This section concerns the biaxial strain in the (0001) plane needed for the mean nearest-neighbour distance of ZnGeN2 (R3m) to reach 1.871 Å, within a tolerance of 0.001 Å. I ran PBEsol calculations in VASP at successive settings. Calculations can be carried out only at the following settings: -1.6, -0.8, 0, +0.8 and +1.6 %.

My first run used 0 % and gave a value of 1.873 Å.

The value obtained so far was too high. Since stretching a crystal usually moves its atoms apart, I chose -0.8 % as the next setting, which gave 1.867 Å.

No available setting reached the target. The neighbouring settings -0.8 % and 0 % gave results on either side of 1.871 Å, but neither fell within the tolerance. The closer of the two was 0 %, with 1.873 Å, and a linear interpolation between them places the target at about -0.27 %.